**On the strain along [001] under uniaxial stress required for a target Fermi velocity in NiPtMo (Imm2)**

The aim is to find the strain along [001] under uniaxial stress that brings the Fermi velocity of NiPtMo (Imm2) to 4.252 ×10⁵ m/s within 0.010 ×10⁵ m/s, using PBE calculations performed in SIESTA 5.4.2. Structural relaxation preceded the calculations and was carried out with PBEsol. The available runs are restricted to the settings -2, -1, 0, +1 and +2 %.

At 0 %, the first run yields 4.233 ×10⁵ m/s.

The result lies below the target. To establish the direction, a second calculation is carried out at +2 %, which yields 4.165 ×10⁵ m/s.

The last two results, joined by a straight line, reach the target at roughly -0.6 %. At -1 %, the nearest available setting, the result is 4.284 ×10⁵ m/s.

No setting meets the tolerance. The target of 4.252 ×10⁵ m/s lies between the results for the neighbouring settings -1 % and 0 %, but neither is close enough. The nearer of the two is 0 %, with 4.233 ×10⁵ m/s. Linear interpolation between the two results reaches the target at about -0.4 %.